This section determines the pressure at which the density of GaCu3N (Pm-3m) equals 7.864 g/cm³ to within 0.030 g/cm³, using PET-OMAD-S calculations in UPET. Only the settings 0, 2.5, 5, 7.5 and 10 GPa are accessible to the calculations.

The first run, at 0 GPa, gives 7.576 g/cm³. The current value is too low. It is known that pressure raises the density. The search therefore moves to 2.5 GPa, which yields 7.719 g/cm³. A linear estimate from the last two runs gives about 5.0 GPa. Since 5 GPa is the nearest available setting, it is used next, yielding 7.851 g/cm³. This value meets the target of 7.864 g/cm³ within the tolerance, and no further run is needed.